Share of W replaced by Zr as a handle on the lattice parameter a of WMo (Pmmm)

The goal is to find the share of W replaced by Zr at which the lattice parameter a for WMo (Pmmm) comes to 3.154 Å, within 0.001 Å. I ran PBEsol calculations in VASP at several settings. Runs are limited to 0, 6.25, 12.5 and 25 %, and no other settings are available.

I started at 0 % and got 3.142 Å.

That first value was too low, and because it came from the setting at the edge of the range, there's just one direction left to try. 12.5 % came next and gave 3.159 Å.

From the last two runs, a linear estimate gives about 8.8 %. The next run is at 6.25 %, the closest setting available, and it gives 3.154 Å.

Good enough, as it's inside the tolerance, and the search ends there.